### Finding the share of Si replaced by Ge at which CoSi (CsCl type) reaches a target net spin moment per atom

At which share of Si replaced by Ge does the net spin moment per atom of CoSi (CsCl type) reach 0.266 μB, within 0.005 μB? Calculations with PBEsol in VASP answer this. Calculations can be done at 0, 25, 50, 75 and 100 % and at no other setting.

The first run, at 100 %, gives 0.346 μB. A value that is too high at the outermost setting leaves a single direction open. The search therefore continues with 50 % and obtains 0.288 μB.

A linear estimate from the last two runs puts the target at about 31 %. The nearest available setting, 25 %, gives 0.269 μB. With 0.269 μB at 25 %, the target of 0.266 μB is met after three runs.